Adjusting share of Pd replaced by Ag to reach a chosen density in MgPdSb (half-Heusler)

Which share of Pd replaced by Ag brings the density of MgPdSb (half-Heusler) to 6.52 g/cm³, within 0.03 g/cm³? Calculations with PET-OMAD-S, done in UPET, settle this. Only the settings 0, 25, 50, 75 and 100 % can be computed.

Start at 75 %. The run gives 6.38 g/cm³. The value so far is too low. A second run follows at 50 %, to see which way to go. Result: 6.52 g/cm³. This is close enough. The search stops.